At what biaxial strain in the (0001) plane does the volume per atom of CaZnCdSb2 (P3m1) come to 26.2 Å³, within 0.1 Å³? This is answered by calculations with PBEsol, carried out in VASP. Within this data set, results can only be looked up at -2, -1, 0, +1 and +2 %.

Starting at -2 %, the calculation gives 25.9 Å³.

Because stretching a crystal usually gives it more volume, a value that is too low tells us which side to search next. The next setting is 0 %, with a result of 26.5 Å³.

The last two runs define a straight line that meets the target at about -1.0 %. The nearest setting available is -1 %, where the calculation gives 26.2 Å³.

This meets the target of 26.2 Å³ within the tolerance. The search took three runs in total.